The goal is a pressure of 7.4 GPa, within 0.1 GPa, for ZnS (wurtzite). The setting to adjust is the isotropic strain, and each run uses r2SCAN in the unnamed code. Runs can only be set up at the following settings: -2.71, -2.62, -1.69, -1.24 and +5.88 %.

Starting at −2.71 %, the result is 7.7 GPa. So far the result is too high, and it is known that compressing the lattice raises the pressure. The search therefore continues with −2.62 % and obtains 7.4 GPa. Since this is within the tolerance, no further runs are needed. In total the search took two runs.